# Finding the strain along [11-20] under uniaxial stress that gives Ag2O (CdI2 type) the wanted transverse strain

So, for Ag2O (CdI2 type), we're looking for the strain along [11-20] under uniaxial stress where the transverse strain comes out at 0.388 %, within 0.070 %. Each run is a PBE calculation in Quantum ESPRESSO 7.5. Our options for the calculation are -2, -1, +1 and +2 %. Any answer has to be one of these.

First we try -2 %, which gives 0.725 %. With the value too high, and given that a crystal that is stretched in one direction usually shrinks across it, the next setting to try is +1 %. It gives -0.365 %.

From a linear estimate based on the last two runs, the target should be near -1.1 %, so the next run is at -1 %, the nearest available, giving 0.364 %. Here the result is inside the tolerance, and the search is done after three runs.